Among 10 crystals that contain barium, a crystal with an isotopically pure lattice thermal conductivity at 300 K of 2.2 W/(m K), within 0.2 W/(m K), is sought. Candidates are calculated one after another with PBEsol, using VASP.

The transverse speed of sound of each candidate is known from earlier calculations and is listed below.

| candidate | structure | transverse speed of sound (km/s) |
|---|---|---|
| Ba2ZnWO6 | Fm-3m | 2.839 |
| BaPdTe | I4_1md | 1.862 |
| BaMg2P2 | P-3m1 | 3.428 |
| BaSe3 | P-42_1m | 2.012 |
| BaLiAs | P-6m2 | 2.300 |
| BaS3 | P-42_1m | 2.516 |
| BaSb2O6 | P-31m | 2.728 |
| BaCaLi2Sb2 | P-3m1 | 2.559 |
| Ba2ZnTeO6 | Fm-3m | 2.950 |
| Ba2HfTiO6 | P4mm | 3.704 |

In earlier results for crystals that contain barium, the isotopically pure lattice thermal conductivities at 300 K and transverse speeds of sound mostly rise together: a higher transverse speed of sound goes with a higher isotopically pure lattice thermal conductivity at 300 K. The search draws on this.

The first crystal taken up is BaSb2O6, and its isotopically pure lattice thermal conductivity at 300 K is found to be 7.6 W/(m K).

Because the result lies above the target, the choice falls on a crystal with a lower transverse speed of sound, namely BaPdTe (1.862 km/s). The calculated value is 2.2 W/(m K).

This result, 2.2 W/(m K) for BaPdTe, satisfies the target, and the search concludes.